**Search for a target longitudinal speed of sound among crystals that contain tantalum**

The aim is to identify, among 8 crystals that contain tantalum, a crystal whose longitudinal speed of sound is 5.54 km/s to within 0.05 km/s. Candidates are calculated one after another with PET-OMat-S using UPET.

Values of mean nearest-neighbour distance from earlier calculations are available for all candidates and are shown here.

| candidate | structure | mean nearest-neighbour distance (Å) |
|---|---|---|
| Ta2Mo3 | R-3m | 2.75 |
| TiTaSiGe | Cm | 2.62 |
| Ta3VC2 | P3m1 | 2.15 |
| TaIrO4 | P2_1/c | 2.00 |
| HfTa2C3 | I4/mmm | 2.24 |
| TaNb | Cmmm | 2.86 |
| HfTa3C4 | C2/m | 2.25 |
| ScTaMnCo | P4mm | 2.64 |

Among crystals that contain tantalum, a larger mean nearest-neighbour distance has mostly gone with a lower longitudinal speed of sound in earlier results, and the search uses this as a guide. The search starts with HfTa2C3, which gives 6.24 km/s. As the result exceeds the target, the next candidate should have a larger mean nearest-neighbour distance. TiTaSiGe, with 2.62 Å, yields 5.07 km/s. Too low, so the search moves to a smaller mean nearest-neighbour distance. HfTa3C4, with 2.25 Å, gives 6.24 km/s. The search ended without a match. Taken together, the results so far and the search rule place the wanted crystal at a mean nearest-neighbour distance between 2.25 Å and 2.62 Å, but none of the untried candidates falls in that range. The closest result was that of TiTaSiGe, at 5.07 km/s.